For W (bcc), the thickness of a film with (001) faces is sought that brings the mean nearest-neighbour distance to 2.7013 Å, within 0.0007 Å, using EAM calculations in LAMMPS. No setting other than 4.7, 7.9, 11 and 14.1 Å can be run.

The first run, at 7.9 Å, gives 2.6952 Å.

Below the target, and with one run the way to go is unclear. The run at 4.7 Å gives 2.6773 Å.

That moved away from the target, so the search turns to 11 Å on the other side, which gives 2.7017 Å.

This matches the target within the tolerance. The search ends here, after three runs.

Each run mentioned above appears in the table below, earliest first.

```json
[
  {"thickness (Å)": 7.9, "mean nearest-neighbour distance (Å)": 2.6952},
  {"thickness (Å)": 4.7, "mean nearest-neighbour distance (Å)": 2.6773},
  {"thickness (Å)": 11, "mean nearest-neighbour distance (Å)": 2.7017}
]
```